Search for the strain along [0001] under uniaxial stress that yields a target density in In3B3AsP5 (P3m1)

A target density of 4.406 g/cm³ for In3B3AsP5 (P3m1), within 0.004 g/cm³, is approached by varying the strain along [0001] under uniaxial stress, with each run computed using PBE in VASP 6.6.1. The accessible settings were limited to -2, -1, 0, +1 and +2 %, and no intermediate values were considered.

At -1 %, a value of 4.473 g/cm³ is obtained. The value obtained so far was too high. Since stretching a crystal usually lowers its density, the search was moved to 0 %, where 4.451 g/cm³ was obtained. A straight line through the last two runs reaches the target at about +2.0 %. The nearest available setting, +2 %, gives 4.407 g/cm³. This result is within the tolerance, so the search was concluded.

The calculations described above are collected below, ordered as they were performed.

```
strain (%)  density (g/cm³)
-1                    4.473
0                     4.451
2                     4.407
```